### Determination of the biaxial strain in the (111) plane at which BaZrO3 (cubic perovskite) attains a target mean nearest-neighbour distance

The question addressed was at which biaxial strain in the (111) plane the mean nearest-neighbour distance of BaZrO3 (cubic perovskite) attains 2.313 Å, within 0.001 Å. It was answered by MACE-MPA-0 calculations performed with MACE. No runs can be carried out except at -2, -1, 0, +1 and +2 %.

The first run, at +1 %, gave 2.311 Å. A value that is too low has been obtained up to this point. Since stretching a crystal usually moves its atoms apart, the setting +2 % is selected next, and the result is 2.317 Å. No setting reaches the target within the tolerance. The target of 2.313 Å lies between the results for the neighbouring settings +1 % and +2 %, but neither result is close enough. The closest is obtained with +1 %, at 2.311 Å. A straight line between the two results reaches the target at about +1.3 %.